At which biaxial strain in the (001) plane does BiSbO4 (Cmmm) reach a density of 7.56 g/cm³, within 0.01 g/cm³? This is answered with MACE-MPA-0 calculations in MACE. Only the settings -1.6, -0.8, 0, +0.8 and +1.6 % are available for calculation.

Run 1 is at 0 % and gives 7.41 g/cm³. The last result was too low. The relevant physical fact is that stretching a crystal usually lowers its density. Accordingly, -1.6 % was chosen next. This run gave 7.56 g/cm³. This result matches the target of 7.56 g/cm³ within the tolerance. The search ends here, after two runs.